### Setting the biaxial strain in the (001) plane for a target volume per atom in SrNb2PbO6 (P4/mmm)

We look for the biaxial strain in the (001) plane that gives SrNb2PbO6 (P4/mmm) a volume per atom of 12.89 Å³, within 0.05 Å³, using PET-OMAD-S calculations in UPET. The available runs cover -2.4, -1.2, 0, +1.2 and +2.4 % and nothing in between.

At 0 %, the first calculation yields 13.11 Å³. The value so far is too high. Since stretching a crystal usually gives it more volume, the next setting to try is -2.4 %, which gives 12.67 Å³. A straight line through the last two runs reaches the target at about -1.2 %. The nearest available setting is -1.2 %, which gives 12.88 Å³. This lies close enough to the target to end the search.

Here are all the runs from this search, in the order they were carried out.

```
strain (%)  volume per atom (Å³)
0                          13.11
-2.4                       12.67
-1.2                       12.88
```